# Looking for the right maximum zone-centre phonon frequency without LO shift among crystals of space group P-3m1

We have 8 crystals of space group P-3m1 and want the one with a maximum zone-centre phonon frequency without LO shift of 104.6 cm⁻¹, allowing 4.0 cm⁻¹. The maximum zone-centre phonon frequency without LO shift is calculated with PBE+D3(BJ) in CP2K for one candidate at a time. The table below lists the mean nearest-neighbour distance for each candidate, taken from earlier calculations.

| candidate | mean nearest-neighbour distance (Å) |
|---|---|
| Ag2Bi3 | 3.024 |
| RbAgCl2 | 2.927 |
| Zn3TeSe2 | 2.683 |
| RbAgI2 | 3.226 |
| Ag2Pb3 | 3.028 |
| RbAgBr2 | 3.051 |
| Ga2TeSe | 2.517 |
| K2BaS2 | 3.101 |

Among crystals of space group P-3m1, earlier results show the maximum zone-centre phonon frequency without LO shift mostly falling as the mean nearest-neighbour distance rises: a larger mean nearest-neighbour distance usually means a lower maximum zone-centre phonon frequency without LO shift. This guides the search.

Our first run is for Ag2Bi3, which gives 108.9 cm⁻¹.

The result is above the target. We therefore pick a crystal with a larger mean nearest-neighbour distance, Ag2Pb3 (3.028 Å), and get 104.4 cm⁻¹.

That meets the target of 104.6 cm⁻¹ within the tolerance, so this is the crystal we wanted.